We look for an effective hole mass of 0.426 mₑ, within 0.060 mₑ, among 11 crystals that contain aluminium. The candidates are calculated one after the other with PBE, run in VASP.

Before we begin, it helps to see what is known. Earlier calculations give the following minimum direct gaps for the candidates.

```
candidate   structure  minimum direct gap (eV)
AlBiO3             R3                      2.7
AlGaPN         Pmc2_1                      0.8
La2ScAl3O9       Cmmm                      2.4
LuAlGa2S6          R3                      1.3
AlGaCu2Se4        I-4                      0.4
Sr3AlAs3         Cmce                      1.0
Al2B2AsP3        Amm2                      0.4
ScAl3N4          P3m1                      3.0
La2LuAlO6          R3                      4.2
AlGaIn2P4       P-4m2                      1.1
AlBAs2            R3m                      0.4
```

A trend from earlier results guides the choice. Among crystals that contain aluminium, those whose minimum direct gap is larger mostly have an effective hole mass that is larger. First in line is AlGaCu2Se4. The calculated effective hole mass is 0.185 mₑ. We are below the target, so the next crystal should have a larger minimum direct gap. AlGaPN fits, with 0.8 eV, and gives 0.404 mₑ. The result lies within the tolerance, so we have found the crystal we wanted after two runs.